Using rigid-ion Morse in LAMMPS, runs at several settings of the strain along [001] under uniaxial stress are made until the uniaxial stress of BaSrTi2O6 (P4/mmm) lies within 0.100 GPa of 0.972 GPa. The available settings are limited to -1, -0.5, +0.5 and +1 %.

The first run, at +1 %, gives 1.415 GPa.

The value so far is too high. Since more stretching needs more tensile stress, the next setting is +0.5 %, which gives 0.717 GPa.

None of the available settings gives a result within the tolerance. The target 0.972 GPa lies between the results of the neighbours +0.5 % and +1 %. The closer one is +0.5 %, at 0.717 GPa. A linear estimate places the target at about +0.68 %.